The aim is a change in volume per atom of −4.509 % for Ga2TeS (P4/mmm), with a tolerance of 0.200 %. The required pressure is located by a series of PBEsol calculations in VASP. The settings considered here are restricted to 1, 2, 3 and 4 GPa.

Starting at 4 GPa, the calculation gives −5.218 %. The first calculation used the setting at one end of the range and gave a value below the target. The search was accordingly restricted to the remaining side, where 2 GPa yielded −2.822 %. A linear estimate from the last two runs places the target near 3.4 GPa. The closest setting available is 3 GPa, and it yields −4.062 %. No setting was found that meets the target. The results for 3 GPa and 4 GPa, which are adjacent, enclose −4.509 %, yet both lie outside the tolerance. The nearest value, −4.062 %, is obtained with 3 GPa, and a straight line between the two results reaches the target at roughly 3.4 GPa.